Question: at which biaxial strain in the (001) plane does the maximum atomic spin moment of Ca2CoAg (P4/mmm) reach 1.037 μB, within 0.010 μB? Calculations with PBEsol in FLEUR MaX-R8.1 are used to answer it. Only the following settings can be checked: -2, -1, 0, +1 and +2 %.

Starting at 0 % yields 0.997 μB.

That is too low, and one run does not show which way to go. A second run at +1 % gives 1.036 μB.

The result meets the target (1.037 μB) within tolerance. Search complete.